This section finds the biaxial strain in the (10-10) plane giving Ti2AlC (P6_3/mmc) a density of 3.874 g/cm³, within 0.010 g/cm³, using optPBE-vdW calculations in VASP 6.6.1. Calculations are available only at 0, +1.5, +3 and +4.5 %.

Starting value: 3.969 g/cm³ at 0 %.
The current value is too high. Since stretching a crystal usually lowers its density, the next setting is +3 %, which gives 3.782 g/cm³.
A straight line through the last two runs reaches the target at about +1.5 %. The nearest available setting is +1.5 %, which gives 3.874 g/cm³.
That lies within the tolerance, so no further runs are made.